This part looks for a crystal among 10 crystals with the spinel structure whose band gap is 0.757 eV, with a tolerance of 0.090 eV. Candidates are calculated one after the other with LDA, using CP2K 2026.2.

Earlier calculations give the mean nearest-neighbour distance for every candidate, as shown in the following table.

\begin{tabular}{lr}
\hline
candidate & mean nearest-neighbour distance (Å) \\
\hline
Sc2CdS4 & 2.50 \\
La2CdS4 & 2.66 \\
ZnGa2O4 & 1.96 \\
MgSc2O4 & 2.04 \\
ZnIn2O4 & 2.05 \\
In2CdO4 & 2.18 \\
CdAl2O4 & 1.95 \\
MgIn2S4 & 2.50 \\
Co2NiS4 & 2.14 \\
ZnAl2Se4 & 2.46 \\
\hline
\end{tabular}

For crystals with the spinel structure, previous calculations suggest that a larger mean nearest-neighbour distance usually goes together with a smaller value of the band gap. The search made use of this trend.

The first candidate is ZnAl2Se4, and its band gap comes out as 1.527 eV. This is too high, so the next candidate has a larger mean nearest-neighbour distance: La2CdS4, with 2.66 Å. It gives 0.730 eV. The result is within the tolerance, which means this crystal is the answer, found after two runs.